Searching crystals that contain oxygen for a chosen elastic constant C44

The task is to find a crystal with an elastic constant C44 of 100.05 GPa, within 2.00 GPa. There are 8 crystals that contain oxygen to choose from. We calculate them one by one with PBEsol in the unnamed plane-wave code.

Below is the formation energy of each candidate, as found in earlier calculations.

```
candidate   structure  formation energy (eV/atom)
AlInO3            R32                     −2.2774
Ba3TiSn2O9      P-3m1                     −2.6159
GaPO4             I-4                     −2.1788
Y3MgO           Pm-3m                     −1.2720
LaAl2BiO6       P-3m1                     −2.5410
ZrTi5O6         P-62m                     −2.7029
MgSiO3            R-3                     −2.8238
Ti6NO           P-31c                     −1.2740
```

Among crystals that contain oxygen, a higher formation energy mostly goes with a lower elastic constant C44. Earlier results show this. It guides our choice. Our first choice is Ti6NO. The calculated elastic constant C44 is 93.48 GPa. The result is too low. A crystal with a lower formation energy should help. We choose GaPO4, at −2.1788 eV/atom, and get 19.66 GPa. Against the rule of thumb, GaPO4 takes us away from the target. The formation energy is not the only factor. The search continues. Since the value is too low, the search moves to a lower formation energy. The choice is MgSiO3 (−2.8238 eV/atom), which gives 100.70 GPa. The result is close enough to 100.05 GPa, and the search stops here.